# The biaxial strain in the (0001) plane at which Si3N4 (P6_3/m) reaches a given minimum direct gap

Using PBE+D3 in CP2K 2026.2, we look for the biaxial strain in the (0001) plane that gives Si3N4 (P6_3/m) a minimum direct gap of 4.53 eV, within 0.02 eV. Calculations are available only at the following settings: -1.6, -0.8, 0, +0.8 and +1.6 %.

Starting at 0 %, we find 4.40 eV. The value is too low. Since one run alone does not show which way to go, we make a second at -0.8 %, which gives 4.33 eV.

By a linear estimate from the two latest runs the target lies at about +1.49 %, so the next run is made at +1.6 %, the nearest setting available. It gives 4.52 eV. This lies within the tolerance of the target, so the search ends after three runs.